The ionisation energy of GaSe (P6_3mc) should come to 5.38 eV (tolerance 0.03 eV). The number of layers is varied, and each setting is calculated with LDA in CP2K. Geometries come from an earlier relaxation with r2SCAN+D3(BJ). The available settings are 1, 2, 3 and 4 layers, and no others can be run.

Run 1, at 1 layer, yields 5.85 eV. Too high on the first run, which already used an extreme setting. The remaining choices all lie on one side. Trying 2 layers: 5.51 eV. Not yet at the target, though the trend is right. At 3 layers the result is 5.37 eV. That is within the tolerance of the target, so the search stops here.